We are looking for a crystal among 14 crystals that contain cadmium whose band gap is 0.405 eV to within 0.100 eV. The band gap is calculated for one candidate after another, using LDA in FLEUR. The structures themselves come from an earlier relaxation with PBEsol, not from the method used for the properties.

Here are the candidates with their mean atomic mass, which is known in advance.

| candidate | structure | mean atomic mass (u) |
|---|---|---|
| MgZn2CdSe2S2 | P3m1 | 61 |
| CdS | P6_3mc | 72 |
| ZrCdO3 | R3c | 50 |
| CdTe2 | Pa-3 | 123 |
| MgCdTe2 | R3m | 98 |
| CdSnSe2 | R3m | 97 |
| Na2CdCl4 | Pbam | 43 |
| Cd2PbS3 | Cc | 88 |
| Cd6Te5Se | Cm | 116 |
| HgCdTe2 | P3m1 | 142 |
| MgZnCd2Se4 | P3m1 | 79 |
| Ba2CdWO6 | Fm-3m | 67 |
| YCdAg2 | Heusler | 104 |
| CdPbTeSe | R3m | 132 |

Our choice was guided by earlier results for crystals that contain cadmium, which show that those with a higher mean atomic mass mostly have a smaller band gap. We begin the search with YCdAg2 and obtain a band gap of 0.000 eV. That is too low. The next candidate should have a lower mean atomic mass, so we choose CdSnSe2, with 97 u, and obtain 0.475 eV. This crystal fulfils the target of 0.405 eV. It is the one we were looking for, found after two runs.